Sought: the biaxial strain in the (001) plane at which BaMoO4 (I4_1/a) has an in-plane stress of -3.05 GPa, within 0.30 GPa. Calculations with PET-OMat-S in UPET 0.3.1. Only the settings -3, -1.5, +1.5 and +3 % are available for runs.

The first run, at +3 %, gives 2.38 GPa. The value so far is too high. Since more stretching needs more tensile stress, the next setting is +1.5 %, which gives 1.29 GPa. A straight line through the last two runs reaches the target at about -4.5 %. The nearest available setting, -3 %, gives -3.18 GPa. The search is complete after three runs, as this result lies within tolerance.